Selection from crystals that contain palladium by density of states near the Fermi level

Target: a density of states near the Fermi level of 0.497 states/eV per atom within 0.030 states/eV per atom, among 14 crystals that contain palladium. Each candidate was calculated individually with PBEsol using VASP.

For each candidate, the volume per atom is available from earlier calculations and is given in the following table.

| candidate | volume per atom (Å³) |
|---|---|
| Ni2PdPt (Pmmm) | 12.7 |
| FeNi2Pd (I4/mmm) | 11.8 |
| TiPd4Ge (P-6m2) | 14.7 |
| CoNiPdSi6 (P3m1) | 13.7 |
| PdGe (P2_13) | 15.4 |
| CuPd2Bi (P-6m2) | 18.8 |
| Y2Pd2Pb (P4/mbm) | 21.8 |
| PdSn (CsCl type) | 18.2 |
| Co4CuPdPt2 (P2/m) | 12.5 |
| NiPdSn2 (P2_1/m) | 17.7 |
| GaPd3 (Cu3Au type) | 14.4 |
| Hf3Pd5 (P4/mmm) | 16.7 |
| BaLaPd4As4 (C2/m) | 19.7 |
| Na2PdGeO4 (P-3m1) | 13.8 |

The choice of candidates relied on earlier results for crystals that contain palladium, in which the density of states near the Fermi level is mostly lower where the volume per atom is larger.

For GaPd3, the first candidate, the calculated density of states near the Fermi level is 0.870 states/eV per atom.

The value lies above the target. PdSn, whose volume per atom is larger at 18.2 Å³, was calculated next and gives 0.451 states/eV per atom.

A straight line through the last two results puts the target at a volume per atom of about 17.8 Å³. Of the remaining candidates, NiPdSn2 (17.7 Å³) comes nearest and gives 0.312 states/eV per atom.

The result for NiPdSn2 moved away from the target, contrary to the rule of thumb, so the volume per atom alone does not determine the outcome. The search was continued. Since the value falls short of the target, Hf3Pd5 was taken next because of its smaller volume per atom of 16.7 Å³. The result is 0.489 states/eV per atom.

This crystal meets the criterion, and the search stops here.